Target: a volume per atom of 12.240 Å³ ± 0.070 Å³ for Cu2O (Pn-3m). Parameter varied: pressure. Method: MACE-MPA-0, MACE 0.3.16. The available settings are limited to 0, 5, 10, 15 and 20 GPa, and each run uses one of these.

Starting at 20 GPa, the calculation yields 11.691 Å³. At this stage the result is too low, and pressure lowers the volume per atom. Setting 15 GPa is therefore run next. It gives 11.967 Å³.

On a linear estimate the target lies at about 10.1 GPa. Of the settings available, 10 GPa is nearest. It gives 12.287 Å³. The value is within the tolerance, which ends the search after three runs.